One of 12 crystals that contain gallium is to be found whose minimum direct gap is 2.1 eV, to within 0.1 eV. LDA calculations in Quantum ESPRESSO treat one candidate at a time. Earlier calculations give the mean nearest-neighbour distance of each candidate:

```
candidate     structure  mean nearest-neighbour distance (Å)
Al2GaN3           P-3m1                                 2.03
Ga6As5P            P3m1                                 2.40
GaN           NiAs type                                 2.11
GaAl3N4           P-43m                                 1.88
AlGaInN3           P2_1                                 1.93
YGaN2              R-3m                                 2.23
Al2Ga3P5             Cm                                 2.34
Ba2ScGaO4F2      I4/mmm                                 2.15
Ga3InP4           P-4m2                                 2.36
Sc5GaN6           P-62m                                 2.05
AlGa6InAs6P2         Cm                                 2.40
GaAgTe2           I-42d                                 2.64
```

For crystals that contain gallium, a larger mean nearest-neighbour distance has mostly gone with a smaller minimum direct gap in earlier results, and the choice follows this. The first candidate is Al2Ga3P5. Its minimum direct gap comes out as 1.9 eV. The value falls short of the target, so the choice moves to a smaller mean nearest-neighbour distance. YGaN2 (2.23 Å) gives 2.2 eV. The search is over: this is the crystal sought. Total: two runs.